# Selecting from single layers on the basis of electron affinity

The aim is to identify, from 12 single layers, a crystal whose electron affinity equals 5.47 eV with a tolerance of 0.07 eV. Candidates are calculated one after another with r2SCAN+rVV10 in VASP. Prior to these calculations, all structures were relaxed using r2SCAN+D3(BJ).

The band gap of each candidate, known from earlier calculations, is listed below.

```
candidate    band gap (eV)
Hf2Sn2Se5S3           1.21
MgZnI4                2.51
La2GeBr2              0.65
GaS                   2.99
BiSbTeSe2             1.13
CdMoTeO6              3.56
HfTiSe2S2             0.40
Bi3SbTe6              1.12
Cu2WS4                1.77
Sb4Te5Se              0.74
SbAsO4                4.27
Tl2O                  1.19
```

Earlier results for single layers indicate that those with a larger band gap mostly have a smaller electron affinity, and this trend guides the choice of candidates.

CdMoTeO6 is calculated first and gives 4.76 eV. The result is below the target, so MgZnI4, with a smaller band gap of 2.51 eV, is calculated next and gives 4.05 eV. For MgZnI4, the value departed from the target rather than approaching it, which shows that the band gap is not the sole factor. Further candidates are considered. With the value too low, a smaller band gap is sought, and HfTiSe2S2 (0.40 eV) is selected. It returns 5.47 eV. Agreement with 5.47 eV is achieved within the tolerance, identifying this crystal as the one sought.